My aim was to find the biaxial strain in the (001) plane for which the strain normal to the plane of ScRu (CsCl type) comes to -0.8 % with an accuracy of 0.1 %. I did this with LDA in VASP 6.6.1. Only -1, -0.5, +0.5 and +1 % could be used as settings in my runs.

My first run, at -1 %, gave 0.9 %. Because a crystal that is stretched in a plane usually gets thinner across it, and my value was too high, I tried -0.5 % next and obtained 0.4 %. The straight line through the two most recent points meets the target at about +0.70 %, so I chose +0.5 % as the nearest possible setting. This gave -0.4 %. I drew a straight line through my last two results, which crosses the target near +1.00 %. The nearest setting available was +1 %, giving -0.8 %. Since this lies within the tolerance, I took it as the final result and stopped.